In this part I wanted to find out which of 13 crystals of space group P6/mmm that contain platinum has a mean nearest-neighbour distance of 2.786 Å, within 0.020 Å. I calculated the mean nearest-neighbour distance for one candidate at a time with r2SCAN in VASP 6.6.1.

Before calculating anything, I listed the known mean atomic mass of every candidate.

| candidate | mean atomic mass (u) |
|---|---|
| LaCu3Pt2 | 120.0 |
| AgPt3B | 140.8 |
| Ca2PtGe3 | 82.2 |
| Ba2PtGe3 | 114.6 |
| PtGe2 | 113.4 |
| LaGa2Pt3 | 143.9 |
| BaPt5 | 185.5 |
| CaPt5 | 169.2 |
| LaPt5 | 185.7 |
| ScPt5 | 170.1 |
| LaPt3B | 147.0 |
| LiPt3B | 120.6 |
| YbPt5 | 191.4 |

For crystals of space group P6/mmm that contain platinum, earlier results suggest that the mean nearest-neighbour distance is mostly larger when the mean atomic mass is higher. I used this rule to pick candidates. The first candidate I calculated was ScPt5, and its mean nearest-neighbour distance came out as 2.705 Å. Because the result was too low, I looked for a higher mean atomic mass and chose LaPt5 at 185.7 u. I got 2.774 Å. I took this crystal as the answer, having made two runs.